At which volume per atom does the pressure of MgSe (zinc blende) come to 3.9 GPa, within 0.3 GPa? This is determined by calculations with PBE0 in VASP 6.6.1. Only 24.6, 26.17, 26.291, 26.693 and 27.217 Å³ are available as settings for the runs.

Run 1 at 26.291 Å³: −0.1 GPa.

The result so far is too low, and a smaller volume means a higher pressure. On that basis the search continues with 24.6 Å³, which returns 3.7 GPa. That meets the target of 3.9 GPa within the set tolerance, so no further runs are needed.